I sought the thickness of a hydrogen-capped film with (11-20) faces at which the electron affinity of Si3Ge (R3m) reaches 3.778 eV within 0.020 eV, using LDA calculations in GPAW. The crystal structures were relaxed beforehand with PBEsol. Calculations can be carried out only at the following settings: 5.8, 7.8, 9.7 and 11.6 Å.

I started the search at 11.6 Å, which gave 3.844 eV.

Starting from an extreme setting gave a value that was too high. With every remaining setting on one side, 9.7 Å was tried next, and the result was 3.782 eV. With this value inside the tolerance, I stopped the search after two runs in total.